I ask at which share of Cr replaced by Mo the formation energy of NbCr2 (cubic Laves) reaches 0.564 eV/atom, within 0.030 eV/atom, and answer it with HSE06 calculations in the unnamed plane-wave code. I can only run calculations at the following settings: 0, 25, 50, 75 and 100 %.

I start at 100 % and obtain 0.099 eV/atom. I began at an extreme setting, and the value came out too low. That leaves the settings on a single side, and of these I take 50 % next. The result is 0.419 eV/atom. A linear estimate from the last two runs puts the target near 27 %. I run at 25 %, the closest available setting, and get 0.569 eV/atom. This is within the tolerance, so I stop here.